At what strain along [001] under uniaxial stress does the minimum direct gap of ZrSnPb2O6 (P4mm) reach 2.51 eV, within 0.01 eV? Calculations with PBE in SIESTA 5.4.2 answer this. All calculations start from structures that had been relaxed with PBEsol. No setting other than -3.6, -2.4, -1.2 and 0 % is open for a run.

First run: 2.56 eV at 0 %.

The first run sat at the edge of the available settings. It came out too high. Settings on only one side are left to try. The run with -2.4 % gives 2.47 eV.

The next setting comes from a straight line through the last two runs, which gives about -1.3 %. The nearest available choice is -1.2 %. The run there gives 2.51 eV.

This is within the tolerance of the target. The search ends.